## Biaxial strain in the (0001) plane and the volume per atom of MnGeO3 (R-3)

The task is to find the biaxial strain in the (0001) plane that brings the volume per atom of MnGeO3 (R-3) to 11.27 Å³. A deviation of up to 0.02 Å³ is accepted. We use PET-OMat-S in UPET. The available settings are 0, +0.8, +1.6 and +2.4 %. No others can be used.

The search begins at 0 %, with a result of 10.94 Å³. The current result is too low. Because stretching a crystal usually gives it more volume, the search turned to +1.6 %, which gave 11.16 Å³. Drawing a straight line through the last two results gives about +2.40 %. The run at +2.4 %, the nearest setting, yields 11.27 Å³. The result lies within the tolerance. No further runs are needed.